Finding a crystal with the wanted density of states near the Fermi level among crystals with the fluorite structure

Which of these 9 crystals with the fluorite structure reaches a density of states near the Fermi level of 2.27 states/eV per atom, within 0.07 states/eV per atom? We find out by running r2SCAN in GPAW 26.7.0 on one candidate after another. From earlier calculations we already know the volume per atom of each candidate:

| candidate | volume per atom (Å³) |
|---|---|
| YH2 | 11.68 |
| CoCu2 | 14.09 |
| VH2 | 6.19 |
| HfSi2 | 20.35 |
| RuSi2 | 15.02 |
| LuH2 | 10.36 |
| ZrBr2 | 25.35 |
| ScCl2 | 21.37 |
| MgH2 | 8.79 |

We can use a trend from earlier results. For crystals with the fluorite structure, the density of states near the Fermi level is mostly higher where the volume per atom is larger. The first candidate, LuH2, comes out at 0.18 states/eV per atom. Too low, so we move to a larger volume per atom and try ZrBr2 (25.35 Å³), which gives 2.22 states/eV per atom. This crystal meets the target, and we stop after two runs.